Using VASP 6.6.1 at the r2SCAN level, we searched for the biaxial strain in the (001) plane giving BaTiO3 (P4mm) a volume per atom of 13.184 Å³, within 0.010 Å³. Only -1, 0, +1 and +2 % can be used as settings for the runs.

We started at 0 %, which gives 13.099 Å³. Because stretching a crystal usually gives it more volume, a result that is too low calls for a move towards +1 %. That run gives 13.184 Å³. That is within the tolerance of the target, so the search stops here.